The density of NaLi2Sb (Heusler) is to be brought to 3.906 g/cm³, within 0.030 g/cm³, by choosing the pressure. LAK calculations in VASP 6.6.1 are used. The possible settings are 0, 2.5, 5 and 7.5 GPa. Values between them were not calculated.

The first run, at 0 GPa, gives 3.304 g/cm³. So far the value was too low. The search moved to 2.5 GPa because pressure raises the density. This run gave 3.526 g/cm³. A straight line through the last two runs reaches the target at about 6.8 GPa. The nearest available setting is 7.5 GPa. It gives 3.919 g/cm³. This is within the tolerance, and the search ended.

A full list of the runs follows. The table keeps the order in which they were made.

| pressure (GPa) | density (g/cm³) |
|---|---|
| 0 | 3.304 |
| 2.5 | 3.526 |
| 7.5 | 3.919 |